Calculations with PET-MAD-S 1.6 in UPET 0.3.1 are used to find the share of F replaced by Cl at which BiF3 (ReO3 type) has a mean nearest-neighbour distance of 2.43 Å, within 0.02 Å. No settings other than 0, 33.3, 66.7, 83.3 and 100 % can be used for runs.

The search is started at 0 %, where 2.27 Å is obtained. 33.3 % was chosen next and gave 2.37 Å. It was selected because the first run, made at an extreme setting, gave a value that was too low, which leaves only the settings on one side. By linear estimate, the target should be reached at about 53 %. The next run is therefore made at 66.7 %, which gives 2.48 Å. Neither 33.3 % nor 66.7 % gives a result within the tolerance, although the target of 2.43 Å lies between them and no setting exists between the two. The best of them is 66.7 %, at 2.48 Å. A straight line between their results meets 2.43 Å at about 52 %.